Task: find which of 12 films with (11-20) faces has an ionisation energy of 6.83 eV, within 0.07 eV. The ionisation energy is calculated for one candidate at a time with HSEsol in VASP. Before these calculations, each structure was relaxed with PBE.

The band gap of every candidate is known from earlier calculations and is listed below.

```
candidate        crystal structure             film  band gap (eV)
MgZnSeS(11-20)                P3m1            8.1 Å          3.538
B2SbAs(11-20)                 P3m1            3.6 Å          1.665
MgAlGaO4(11-20)                R3m            7.9 Å          3.918
BN(11-20)                 wurtzite            7.7 Å          5.367
GaAlAs2(11-20)                 R3m           10.2 Å          1.395
Al2AsP(11-20)                 P3m1            6.0 Å          1.749
Si5Ge(11-20)                  P3m1  7.8 Å, H-capped          1.795
GaInSb2(11-20)                 R3m            4.5 Å          1.592
HgSnPN(11-20)                 P3m1            7.9 Å          1.272
Cd2SeS(11-20)                 P3m1            6.4 Å          2.714
MgZnO2(11-20)                  R3m            9.8 Å          3.390
CdS(11-20)               NiAs type            7.6 Å          2.533
```

Among films with (11-20) faces, earlier results show that a larger band gap mostly goes with a higher ionisation energy. This guides the choice of candidates.

1. The first candidate is BN(11-20), with an ionisation energy of 7.57 eV.
2. The result lies above the target, so the search moves to a smaller band gap. MgZnSeS(11-20), at 3.538 eV, gives 6.82 eV.

The crystal therefore meets the target 6.83 eV, which completes the search.